The aim was to find which of 12 crystals that contain gallium had a band gap of 1.669 eV, within 0.080 eV. The band gap was calculated for one candidate at a time with PBE in Quantum ESPRESSO 7.5.

The table below lists the known mean atomic mass of each candidate.

| candidate | mean atomic mass (u) |
|---|---|
| ZnAl3GaCdO8 (P-1) | 32.60 |
| Y2Sc4Al3GaIn2N12 (C2) | 37.75 |
| Sc8AlGaN10 (P-1) | 29.82 |
| Al2GaIn4As7 (R3m) | 79.10 |
| ScGaInN3 (Cm) | 45.25 |
| GaSn3 (Fm-3m) | 106.46 |
| AlGa3In4O12 (R3) | 44.37 |
| Ga2In2AsP3 (R3m) | 67.12 |
| YSc2GaN4 (R3m) | 38.07 |
| Ga2Cd3SnO8 (Cm) | 51.67 |
| Ga3Ni3P4Cl4 (Imm2) | 46.50 |
| AlGa3O6 (Cm) | 33.21 |

For crystals that contain gallium, a higher mean atomic mass had mostly gone with a smaller band gap in earlier results, and this was used to decide which candidate to try.

The calculation for Al2GaIn4As7, taken first, gave 0.000 eV.

This was too low, so a crystal with a lower mean atomic mass came next: Y2Sc4Al3GaIn2N12, whose mean atomic mass was 37.75 u. It gave 1.645 eV.

This was the crystal that was sought, and the search stopped after two runs.